The aim here is to find the biaxial strain in the (110) plane at which SnTe (rock salt) attains an in-plane stress of 1.746 GPa, to within 0.200 GPa. The answer comes from calculations with PBEsol, run in GPAW 26.7.0. Within this study, a crystal can be computed at -2, -1, +1 and +2 % only.

The search begins at -2 %, where the result is -2.109 GPa. It is well established that more stretching needs more tensile stress. As the current result was too low, the setting -1 % was the sensible next choice, and it returned -1.000 GPa. Since the value is approaching the target but has not reached it, the following run is at +1 %. It returns 0.905 GPa. The two latest results, joined by a straight line, suggest about +1.9 %. At +2 %, the closest available value, the calculation gives 1.703 GPa. With this result inside the tolerance, the search is complete after four runs.